# Controlling the density of In2TeS (Fmmm) through the biaxial strain in the (100) plane

The question is at which biaxial strain in the (100) plane the density of In2TeS (Fmmm) reaches 5.201 g/cm³, within 0.020 g/cm³. Calculations with PBE in VASP 6.6.1 provide the answer. Only the settings -2, -1, 0, +1 and +2 % can be examined, as the runs are restricted to these values.

The search begins at 0 %, where the value is 5.236 g/cm³.
Because stretching a crystal usually lowers its density, a result that is too high points to the side of the range where +1 % lies, and the run at that setting gave 5.152 g/cm³.
The search ended without a suitable setting. The target of 5.201 g/cm³ lies between the results for the neighbouring settings 0 % and +1 %, but neither comes within the tolerance. The closer of the two is 0 %, with 5.236 g/cm³, and a straight line between the two results reaches the target at about +0.4 %.